### A target volume per atom for WGe2 (I4/mmm): search over the biaxial strain in the (100) plane

The task is set for WGe2 (I4/mmm). At which biaxial strain in the (100) plane does its volume per atom come to 14.82 Å³, within 0.02 Å³? Calculations with PBEsol in GPAW 26.7.0 are used to answer this. Only the settings -0.5, 0, +0.5 and +1 % are available for runs.

The starting point is 0 %. There, 14.93 Å³ is found. −0.5 % is chosen next. The reason is that the current value is too high and stretching a crystal usually gives it more volume. The run at −0.5 % gives 14.83 Å³. This lies within the tolerance of the target. The search is finished after two runs.